Runs with PET-OMat-S in UPET 0.3.1 are used to determine the biaxial strain in the (001) plane at which Fe2CoNi (P4/mmm) has a volume per atom of 11.449 Å³, within 0.006 Å³. Runs can be carried out at -2.25, -1.5, -0.75 and 0 %, and nowhere in between.

Starting at -1.5 %, the result is 11.343 Å³. At this stage the result is too low. It is known that stretching a crystal usually gives it more volume, so the search moved to -0.75 %, which gave 11.385 Å³. The last two runs, joined by a straight line, reach the target at approximately +0.39 %. The next run is therefore at 0 %, which gives 11.447 Å³. This meets the target within the tolerance, so the search is complete after three runs.